This entry determines the strain along [001] under uniaxial stress at which NdMn2Si2 (I4/mmm) attains a uniaxial stress of -2.9 GPa, within a tolerance of 0.3 GPa. The calculations use PBEsol and were run in VASP. Only the settings -2, -1, +1 and +2 % are accessible to calculation.

The search begins at -1 %, where the value obtained is -1.3 GPa.

The next run uses -2 % and gives -2.7 GPa. This setting was chosen because the value so far was too high, and more stretching needs more tensile stress.

The result is thus close enough to the target, and the search is complete after two runs.